We want the share of Cd replaced by Mg at which Cd3Se2S (Cmc2_1) has an effective electron mass of 0.135 mₑ, to within 0.006 mₑ. To find it we run LDA in SIESTA at several settings. Runs are possible only at 0, 33.3, 66.7, 83.3 and 100 %.

At 0 % the result is 0.077 mₑ. With the first run at an end of the range and its value too low, there is just one side left to search. Next in line is 66.7 %, giving 0.173 mₑ.

From the last two runs, a straight line predicts the target at roughly 40 %. The nearest setting on offer is 33.3 %. It yields 0.132 mₑ. This is within the tolerance, and the search is complete after three runs.